Here we look for a crystal with a density of 13.190 g/cm³, within 0.300 g/cm³, among 12 crystals that contain carbon. One candidate at a time is calculated with LAK using VASP 6.6.1. The following table shows the mean atomic mass of each candidate, known in advance.

```
candidate	mean atomic mass (u)
SnC (P3m1)	65.36
Ga2CO (P3m1)	41.86
TaNbCN (P4/mmm)	74.97
ZrTaCN (R3m)	74.55
V2PC (P6_3/mmc)	36.22
Ti3Fe6Sn2C (P-3m1)	60.68
Nb2CN (P4/mmm)	52.96
TaWC2 (Pmm2)	97.20
SiGe2C (P3m1)	46.34
Nb4CN3 (Cmmm)	53.21
Ta6NbC7 (R-3m)	90.19
SiPbC2 (R3m)	64.83
```

Since earlier results for crystals that contain carbon show that a higher mean atomic mass mostly comes with a higher density, the mean atomic mass gives us a hint about where to look.

To start, we calculate V2PC and obtain 5.349 g/cm³. Because the result is too low, we choose ZrTaCN, whose mean atomic mass of 74.55 u is higher. Its result is 10.359 g/cm³. A straight line through the last two results puts the target at a mean atomic mass of about 96.21 u. Among the crystals left, TaWC2 comes nearest (97.20 u), and it gives 14.426 g/cm³. Next, we draw a straight line through the last two results. It meets the target near a mean atomic mass of 90.32 u, so we take Ta6NbC7, the closest remaining candidate at 90.19 u, and get 13.182 g/cm³. This is the crystal we were looking for, so the search is finished.